Here the task is to find which biaxial strain in the (10-10) plane gives Si3Ge (P3m1) a density of 3.10 g/cm³, within 0.01 g/cm³, and SevenNet-0 calculations in SevenNet do the work. We're limited here, because the only settings available for a run are -2, -1, 0, +1 and +2 %.

Beginning at 0 %, the result is 3.06 g/cm³. What we have so far is too low. Physics helps here: stretching a crystal usually lowers its density. Following that, the next setting is −2 %, and it gives 3.13 g/cm³. Drawing a straight line through the last two points puts the target near −1.1 %, so we go to −1 %, the closest available setting, and get 3.10 g/cm³. That is within the tolerance of the target, so the search stops here.

Here are all of those runs again, listed in the order we did them.

| strain (%) | density (g/cm³) |
|---|---|
| 0 | 3.06 |
| −2 | 3.13 |
| −1 | 3.10 |